**Control of the mean nearest-neighbour distance of AlIn2N3 (Cmc2_1) through the pressure**

The aim was a mean nearest-neighbour distance of 2.02 Å for AlIn2N3 (Cmc2_1), within 0.01 Å, by varying the pressure. Calculations used PBE in VASP. Only 0, 5, 10 and 20 GPa are available as settings for the runs.

At 10 GPa, the result is 2.00 Å. It is known that pressure usually brings the atoms closer together. The result so far was too low, so the next setting was 5 GPa. This gave 2.02 Å. This lies within the tolerance, which ends the search after two runs.